**Finding the biaxial strain in the (0001) plane that gives Cr5P4I4 (P3m1) the volume per atom we want**

You wanted to know at which biaxial strain in the (0001) plane Cr5P4I4 (P3m1) has a volume per atom of 20.996 Å³, to within 0.040 Å³. I ran PBEsol in the unnamed plane-wave code at several settings to find out. For the setting itself, the options are limited to 0, +1, +2 and +3 %.

First I tried 0 % and got 20.727 Å³. With the current value too low, and given that stretching a crystal usually gives it more volume, the sensible next step was +2 %. It produced 21.246 Å³. Drawing a straight line through the last two results puts the target near +1.0 %, so I went to the closest setting, +1 %, and got 20.981 Å³. That was close enough, so the search ended after three runs.